Identifying a crystal with a target density among crystals that contain lithium

We sought, among 12 crystals that contain lithium, a crystal with a density of 6.496 g/cm³ to within 0.200 g/cm³. Candidates were calculated one after another with vdW-DF-cx using SIESTA. The candidates and their previously known mean atomic mass are as follows.

| candidate | mean atomic mass (u) |
|---|---|
| LiF (wurtzite) | 12.97 |
| LiMg (R-3m) | 15.62 |
| Li2ZrWO6 (R3) | 38.49 |
| Li4AgI5 (I4/mmm) | 77.01 |
| Li2TaSbO6 (R3) | 41.26 |
| LiIr (WC type) | 99.58 |
| Li4Si2PN3 (Amm2) | 15.69 |
| Li2TiWO6 (R3) | 34.16 |
| Li2HfWO6 (R3) | 47.22 |
| LiTaCu2S4 (P-42m) | 55.40 |
| Li2CuAs (Heusler) | 38.09 |
| LiMgAuSn (F-43m) | 86.73 |

Earlier results for crystals that contain lithium show that those with a higher mean atomic mass mostly have a higher density. This trend was used to guide the choice among the candidates.

The search started with Li2TiWO6, whose density comes out as 5.595 g/cm³. As the result falls short of the target, we turned to a crystal with a higher mean atomic mass, namely Li2TaSbO6 (41.26 u), which yields 6.397 g/cm³. The result lies within the tolerance, and this crystal is therefore the one sought.